Which strain along [001] under uniaxial stress gives SnO2 (rutile) a uniaxial stress of 4.115 GPa? The tolerance is 0.900 GPa. Runs with PBE in VASP settle this. The permitted settings are -3, -1.5, +1.5 and +3 %. Runs at other settings are not possible.

The first run, at -1.5 %, gives -4.543 GPa. The result up to now is too low. The relevant fact is that more stretching needs more tensile stress. This points toward +3 %. At +3 % the value is 7.938 GPa. The last two runs define a straight line. It meets the target at about +1.6 %. At +1.5 %, the nearest setting, the value is 4.160 GPa. With 4.160 GPa, the run at +1.5 % lies within the tolerance. The search is complete after three runs.

Table of runs, in order of calculation:

```
strain (%)  uniaxial stress (GPa)
-1.5                       -4.543
3                           7.938
1.5                         4.160
```